We search 10 films that contain gallium for a band gap of 1.28 eV, within 0.06 eV. Each candidate needs its own calculation. These use PBEsol in the unnamed plane-wave code. We start from known values. The table shows the mean nearest-neighbour distance of each candidate, taken from earlier calculations.

| candidate | crystal structure | film | mean nearest-neighbour distance (Å) |
|---|---|---|---|
| SrAlGaSe4(101) | P4/nbm | 4.8 Å | 2.483 |
| GaIn2As3(11-20) | P3m1 | 6.3 Å | 2.535 |
| GaInN2(010) | Cm | 8.4 Å | 1.961 |
| AlGa4P5(11-20) | R3m | 3.9 Å | 2.285 |
| Al4GaSb5(100) | Imm2 | 4.3 Å | 2.610 |
| Al2GaIn2P5(11-20) | R3m | 4.0 Å | 2.337 |
| Ga2GeTe(110) | I-42d | 16.8 Å | 2.503 |
| AlGa2InSb4(11-20) | R3m | 11.0 Å | 2.663 |
| AgGaS2(110) | I-42d | 6.0 Å | 2.281 |
| Ga2Pd4BiSb(100) | – | 7 Å, Bi at the surface | 2.532 |

We know something about films that contain gallium from earlier results. When their mean nearest-neighbour distance rises, their band gap mostly falls. So a candidate with a larger mean nearest-neighbour distance likely has a smaller band gap.

We start with SrAlGaSe4(101). The result is 2.29 eV. We are above the target. Next is AlGa2InSb4(11-20), with a larger mean nearest-neighbour distance of 2.663 Å. Its result is 0.48 eV. By a straight line through the last two results, we need a mean nearest-neighbour distance of about 2.583 Å. Al4GaSb5(100) has 2.610 Å, the nearest value left. Its result is 1.31 eV. This is the crystal we were looking for. The search stops here.